Our task concerns HfSe2 (P2_1/c). We look for the share of Hf replaced by Ti at which its lattice parameter a is 6.30 Å, within 0.01 Å. The calculations use MS0 and run in VASP. Only the following settings can be chosen for a run: 0, 25, 50, 75 and 100 %.

Our starting point is 25 %. There the calculation gives 6.35 Å.

The result is above the target. We do not yet know the direction to move. We try 50 % and get 6.30 Å. That is what we wanted. The target of 6.30 Å is reached within the tolerance, and the search ends after two runs.